Pressure required for a target volume per atom of Ti4Co7Si3Ge3 (R3m)

At which pressure does the volume per atom of Ti4Co7Si3Ge3 (R3m) reach 12.33 Å³, within 0.02 Å³? Calculations with PBEsol in VASP answer this. The accessible settings are limited to 0, 2, 4 and 8 GPa.

A first run at 8 GPa yields 11.88 Å³. The value so far is too low. Since pressure lowers the volume per atom, the next setting is 2 GPa, which gives 12.21 Å³. A straight line through the last two runs reaches the target at about -0.2 GPa. The nearest available setting, 0 GPa, gives 12.33 Å³. This meets the target within the tolerance, and no further runs are needed.

The runs above are tabulated in the order made.

```
pressure (GPa)  volume per atom (Å³)
8                              11.88
2                              12.21
0                              12.33
```